The question is which of 14 crystals of space group C2/m has a mean nearest-neighbour distance of 2.66 Å, within 0.04 Å. I calculated the mean nearest-neighbour distance with SevenNet-l3i5 in SevenNet, one candidate at a time. Known mean atomic mass for all candidates:

| candidate | mean atomic mass (u) |
|---|---|
| In6Br5Cl | 93.66 |
| ZrTiMo2C4 | 47.38 |
| Ga3InN4 | 47.50 |
| LuZrPt4 | 174.42 |
| Zr6P5C | 59.52 |
| LaGaAu2O4 | 83.32 |
| Ta8Ag2O21 | 64.49 |
| HfSi3Se8 | 74.54 |
| MgAl4SnO8 | 27.07 |
| NiCu2 | 61.93 |
| Ca4AgAuO6 | 46.76 |
| NbWSi4 | 64.85 |
| Y5ScTa2O14 | 48.88 |
| NaLi3C2O6 | 13.65 |

Looking at earlier results for crystals of space group C2/m, those with a higher mean atomic mass tend to have a larger mean nearest-neighbour distance. I used that to pick candidates. I started with MgAl4SnO8, which gives 1.91 Å. Too low means going to a higher mean atomic mass. For In6Br5Cl (mean atomic mass 93.66 u) the result is 3.31 Å. Drawing a straight line through the previous two points, the target should be near a mean atomic mass of 62.74 u. The nearest remaining candidate is NiCu2, at 61.93 u, which gives 2.49 Å. The linear estimate from the last two results is a mean atomic mass of about 68.51 u. NbWSi4 comes closest among those left, with 64.85 u, and gives 2.65 Å. This crystal fits 2.66 Å, which means the search is over after four runs.